Searching crystals that contain tellurium for a target Debye temperature

PBEsol calculations in VASP are run on 9 crystals that contain tellurium, one at a time, until one shows a Debye temperature of 159 K within 6 K.

The mean atomic mass of each candidate is known in advance and given below.

| candidate | structure | mean atomic mass (u) |
|---|---|---|
| Mg3Te2Se | Immm | 68 |
| PbTe | WC type | 167 |
| AlAgTe2 | P3m1 | 98 |
| La4PTe3 | Pm-3m | 121 |
| Hg5TeSeS3 | R3m | 131 |
| Zn4Te2SeS | Amm2 | 78 |
| Ga2Ag2TeSe3 | Fmm2 | 90 |
| CoTe2 | Pnnm | 105 |
| Mg4Te2SeS | Pm | 58 |

Earlier calculations on crystals that contain tellurium show mean atomic masses and Debye temperatures mostly moving in opposite directions: a higher mean atomic mass tends to come with a lower Debye temperature. The search relies on this.

The search starts with Mg3Te2Se, which yields 315 K.

This is too high, so the next candidate has a higher mean atomic mass: PbTe, at 167 u. It gives 125 K.

Since the value falls short of the target, we pick Hg5TeSeS3, with a lower mean atomic mass of 131 u. Its result is 149 K.

A straight line through the two latest results reaches the target at a mean atomic mass near 116 u. La4PTe3 has the closest mean atomic mass of the remaining crystals, 121 u, and yields 234 K.

The search is complete without a hit. Its guiding rule, applied to the results, places the mean atomic mass of the wanted crystal between 121 u and 131 u. All untried candidates fall outside this window. The closest value, 149 K, was found for Hg5TeSeS3.